The task is to bring the minimum direct gap of H4C9N2O (C2/m) to 2.85 eV, within 0.01 eV, by changing the biaxial strain in the (010) plane. Each run is an HSE06+D3 calculation in VASP. Only a fixed set of settings can be used. These are -2, -1, 0, +1 and +2 %.

We begin with +2 % and obtain 2.98 eV. The first setting lies at the end of the range. Its value is too high. So the search continues on the one side that is left, with 0 %. This gives 2.89 eV. A linear estimate puts the target at about −0.9 %. We choose the nearest setting, −1 %. The run gives 2.85 eV. The value matches 2.85 eV within the tolerance, and no further run is needed.